**Finding the pressure that gives TaSbO5 (I4mm) a chosen change in volume per atom**

Our goal: tune the pressure until the change in volume per atom of TaSbO5 (I4mm) comes to -15.8 %, to within 0.6 %. Each run is a PBEsol calculation done in VASP 6.6.1. The settings we can run are 5, 10, 15 and 20 GPa, and those are the only ones available to us.

First we try 15 GPa. The result is -11.5 %. The value is above the target, and one point doesn't show us the direction. A second run at 5 GPa gives -3.9 %. A straight line through the last two runs reaches the target at about 20.7 GPa. The nearest setting we can use is 20 GPa, and it gives -15.9 %. This is close enough to -15.8 %, and we can stop after three runs.